Which of these 12 crystals of space group P6_3/mmc reaches a formation energy of −1.0404 eV/atom, to within 0.1000 eV/atom? To find out, we run SevenNet-l3i5 calculations in SevenNet, one crystal after another.

The following table gives the mean atomic mass of each candidate, known before the search starts.

| candidate | mean atomic mass (u) |
|---|---|
| Zn2GaInO5 | 44 |
| TiMoN2 | 43 |
| RbScO2 | 41 |
| InCuO2 | 53 |
| TiAg3 | 93 |
| NbFe2 | 68 |
| LiO | 11 |
| Fe2Pd | 73 |
| GaCuO2 | 41 |
| ZnSn3 | 105 |
| CaClF | 32 |
| Ta2Al3Ni | 84 |

In earlier results for crystals of space group P6_3/mmc, the formation energy was mostly higher where the mean atomic mass was higher. We use that to pick the next candidate. To begin, we calculate TiAg3 and obtain 0.0965 eV/atom. We need to come down, so we try NbFe2, whose mean atomic mass of 68 u is lower. The calculation gives −0.1819 eV/atom. That is too high, so we move to a crystal with a lower mean atomic mass: TiMoN2, at 43 u. It gives −0.9529 eV/atom. The result lies within the tolerance, which makes this crystal the answer.